Tuning the volume per atom of Si (diamond) by biaxial strain in the (110) plane

Calculations (PBE, SIESTA) are used to find at which biaxial strain in the (110) plane the volume per atom of Si (diamond) equals 21.01 Å³, to within 0.05 Å³. Runs are possible only at the following settings: -1.5, -0.75, 0, +0.75 and +1.5 %.

A first run at 0 % gives 20.79 Å³.

The value so far is too low. Since stretching a crystal usually gives it more volume, the next setting was taken on the side this indicates: +1.5 %, which gave 21.27 Å³.

By a straight line through the two latest results, the target lies at about +0.69 %. The run at +0.75 %, nearest to it, gives 21.03 Å³.

The result lies within the tolerance of the target, so the search was ended after three runs.